This search seeks the thickness of a film with (110) faces at which the surface energy of WSiGe (I4mm) equals 1.77 J/m² within 0.01 J/m², computed with PET-MAD-S 1.6 in UPET. The accessible settings are restricted to 4.6, 7, 9.3 and 11.6 Å.

We begin at 11.6 Å and obtain 1.74 J/m². The first run, at an extreme setting, gave a value too low, so only settings on one side remain. 9.3 Å is next and gives 1.77 J/m². This satisfies the tolerance, and the search is complete after two runs.